The question addressed is which biaxial strain in the (001) plane gives PbTiO3 (P4mm) a minimum direct gap of 2.016 eV to within 0.030 eV. The answer comes from a series of optB88-vdW calculations in VASP. Runs are possible only at the following settings: 0, +1, +2 and +3 %.

Starting at 0 %, the workflow obtains 2.368 eV. With the starting setting at the edge of what is available and its result above the target, the search can only proceed in one direction. It moves to +2 %, where the calculation returns 1.948 eV. Since the results at 0 % and +2 % bracket the target, the workflow continues at +1 %, which lies between them, and obtains 2.122 eV. Because the results for the neighbouring settings +1 % and +2 % bracket the target of 2.016 eV without either lying within the tolerance, no setting is selected. The nearer one is +2 %, which gives 1.948 eV. A straight line through both results meets the target at approximately +1.6 %.

The following table gathers the runs from the preceding steps, kept in the order in which they were made.

```
strain (%)	minimum direct gap (eV)
0	2.368
2	1.948
1	2.122
```